### Searching crystals with the rock-salt structure for a wanted minimum direct gap

Using TASK in GPAW, we calculate the minimum direct gap of 9 crystals with the rock-salt structure one by one until we find a minimum direct gap of 10.07 eV within 0.30 eV. The crystal structures had been relaxed with PBEsol before these calculations.

As a guide we use the mean atomic mass, known for all candidates and listed below.

| candidate | mean atomic mass (u) |
|---|---|
| LiF | 13.0 |
| BaTe | 132.5 |
| RbF | 52.2 |
| CsF | 76.0 |
| BaO | 76.7 |
| MgS | 28.2 |
| NaF | 21.0 |
| KF | 29.0 |
| BeSe | 44.0 |

For crystals with the rock-salt structure, earlier results suggest a simple rule: a higher mean atomic mass usually means a smaller minimum direct gap. We let this rule steer the search.

We start with BaO and obtain 3.22 eV.

The result is below target, so LiF, with a lower mean atomic mass of 13.0 u, is next. It gives 12.90 eV.

Drawing a straight line through the last two results, we expect the target at a mean atomic mass of roughly 31.6 u. We take KF (29.0 u) and obtain 10.07 eV.

That makes it the crystal we set out to find.